This part of the report searches 9 crystals of two elements for one with a Fermi velocity of 5.4 ×10⁵ m/s, within 0.1 ×10⁵ m/s, and the Fermi velocity of each candidate is calculated in turn with revPBE in PySCF 2.15.1. The geometries were not relaxed as part of these calculations, but had been relaxed beforehand with r2SCAN. The table below lists the known mean atomic mass of all the candidates.

```
candidate,mean atomic mass (u)
CdTe (rock salt),120.0
V2Cl (C222),45.8
CoO (rock salt),37.5
TaSi2 (I4/mmm),79.0
NbPt (NiAs type),144.0
V2H (C222),34.3
FeO (rock salt),35.9
V2O (C222),39.3
NbRh (NiAs type),97.9
```

Previous results for crystals of two elements reveal a tendency for a higher mean atomic mass to accompany a higher Fermi velocity, and the candidates were chosen with this in mind.

Starting with NbRh, the Fermi velocity comes out as 4.3 ×10⁵ m/s.

The value is below the target, so the search moves to a candidate with a higher mean atomic mass. This is CdTe, whose mean atomic mass is 120.0 u, and it gives 5.4 ×10⁵ m/s.

Since this result lies within the tolerance, this crystal is the one being looked for, and the search was complete after two runs.